**Which thickness of a film with (11-20) faces brings ZnSiN2 (P3m1) to the set surface energy**

Target: a surface energy of 0.950 J/m² for ZnSiN2 (P3m1), within 0.020 J/m², to be reached by adjusting the thickness of a film with (11-20) faces. Runs use PET-OMat-S in UPET. We can run at 4.6, 6.1, 7.6 and 9.1 Å, nothing in between.

A first calculation at 7.6 Å yields 1.017 J/m². Too high. With one point the direction is unknown, so the next run is at 6.1 Å, giving 1.029 J/m². The last step went the wrong way, so the next run is at 9.1 Å, on the other side. It gives 0.948 J/m². This is within the tolerance, so the search ends.